Calculations with PBEsol in VASP were used to find the share of Se replaced by S at which TaCu3Se4 (P-43m) has an electronic permittivity of 7.42, within 0.05. Only the settings 0, 25, 50, 75 and 100 % can be computed.

A first calculation at 50 % yielded 6.94. The value was too low, but one run cannot show the direction. We therefore ran a second calculation at 75 % and obtained 6.68. From the last two runs, a linear estimate puts the target at about 4 %. The run at the nearest setting, 0 %, yielded 7.43. This lies within the tolerance of the target value. No further runs are needed.